Tuning the volume per atom of Si3N4 (P6_3/m) by strain along [0001] under uniaxial stress

The target is a volume per atom of 10.63 Å³ for Si3N4 (P6_3/m), within 0.01 Å³. We calculate with PBEsol in GPAW to locate the strain along [0001] under uniaxial stress that gives it. Runs are available at -0.5, 0, +0.5 and +1 % and at no other setting.

A first calculation at 0 % gives 10.57 Å³.
It is known that stretching a crystal usually gives it more volume. As the present result is too low, the search continues with +1 % and finds 10.63 Å³.
That meets the target of 10.63 Å³ within the tolerance, and the search stops after two runs.